Question: at which pressure does the volume per atom of SiGeC (Ima2) reach 12.843 Å³, within 0.050 Å³? Calculations with SOGGA in VASP answer it. Runs are available only at 0, 3, 6 and 9 GPa.

First run: 0 GPa, giving 13.240 Å³.

The value is too high, and pressure lowers the volume per atom. So 3 GPa comes next. It gives 12.840 Å³. This is within the tolerance. The search ends.